At which biaxial strain in the (001) plane does the strain normal to the plane of HfTeF2 (P4/mmm) come to 0.042 %, within a tolerance of 0.006 %? To answer this, a series of PET-MAD-S 1.6 calculations was run in UPET 0.3.1. Calculations are available only at -2, -1, +1 and +2 %, so the answer can be given only in terms of these settings.

A first calculation at +1 % gives a value of 0.029 %. Since the result is too low and the direction of change is not yet known, a second run is carried out at -2 %, which yields -0.020 %. Drawing a straight line through the two most recent runs places the target at roughly +1.8 %, so the next run is made at the nearest available setting, +2 %, and gives 0.060 %. At this point the search stops without success. The results for +1 % and +2 % enclose the target of 0.042 %, yet these neighbouring settings both miss the tolerance. Of the two, +1 % comes closest with 0.029 %, and a linear estimate between them puts the target at approximately +1.4 %.